We sought, among 11 crystals that contain aluminium, one with a maximum zone-centre phonon frequency without LO shift of 805.67 cm⁻¹, within 20.00 cm⁻¹. The maximum zone-centre phonon frequency without LO shift was calculated for one candidate at a time, using PBEsol+D3 in SIESTA.

Earlier calculations provide the volume per atom for every candidate, as given below.

| candidate | structure | volume per atom (Å³) |
|---|---|---|
| AlN | NiAs type | 8.45 |
| AlTlAsP | R3m | 24.74 |
| AlGaCu2O4 | P-3m1 | 10.35 |
| Al2BiAs | P3m1 | 27.07 |
| InAlSb2 | R3m | 31.71 |
| Ga3AlAs4 | I-42m | 22.83 |
| AlInAs2 | R3m | 25.41 |
| Al2SbP | P3m1 | 24.55 |
| Al3SbAsP | P3m1 | 24.02 |
| AlGa3Sb2P2 | Amm2 | 24.20 |
| Al3AsP2 | Imm2 | 21.22 |

For crystals that contain aluminium, earlier results indicate that the maximum zone-centre phonon frequency without LO shift is mostly lower where the volume per atom is larger. This served as a guide in the search. The first candidate, Ga3AlAs4, gives a maximum zone-centre phonon frequency without LO shift of 365.78 cm⁻¹. The result falls short of the target. Moving to a smaller volume per atom, we calculated AlN (8.45 Å³) and obtained 796.05 cm⁻¹. This crystal is therefore the one sought, and the search ended after two runs.